**Screening crystals of space group P-3m1 that contain bromine by elastic constant C12**

We searched 9 crystals of space group P-3m1 that contain bromine for an elastic constant C12 of 31.9 GPa within 0.8 GPa, running PET-MAD-S 1.6 in UPET 0.3.1 on one candidate at a time.

Each candidate's volume per atom, taken from earlier calculations, is given in the table.

```
candidate   volume per atom (Å³)
Ba2MgBr6                    34.2
KTlBr2                      37.0
KAgBr2                      29.3
CsTlBr2                     42.5
KInBr2                      36.3
Rb2LiRhBr6                  30.0
Cs2NaBr3                    39.7
SrHfBr2                     24.8
K2AgBr3                     31.3
```

Among crystals of space group P-3m1 that contain bromine, earlier results had shown that the elastic constant C12 was mostly lower where the volume per atom was larger. We used this to pick candidates.

First, KInBr2 was calculated and gave 13.3 GPa. The value fell short of the target, so we moved to a smaller volume per atom and took SrHfBr2 (24.8 Å³), which gave 32.3 GPa. This was the crystal being looked for, and the search ended there.